At what biaxial strain in the (001) plane does the density of Al2Ru (I4/mmm) reach 6.050 g/cm³, to within 0.007 g/cm³? We answer this with PBE calculations in VASP. Since calculations could be done at -1, -0.5, 0, +0.5 and +1 % only, the question must be answered among these values.

We begin at 0 % and obtain 6.126 g/cm³. +0.5 % is the next choice: the value is too high, and stretching a crystal usually lowers its density. It yields 6.089 g/cm³. Fitting a straight line to the last two runs puts the target at about +1.03 %. We take +1 %, as close as we can get, and find 6.051 g/cm³. This meets the target: at +1 % the result is 6.051 g/cm³, after three runs in all.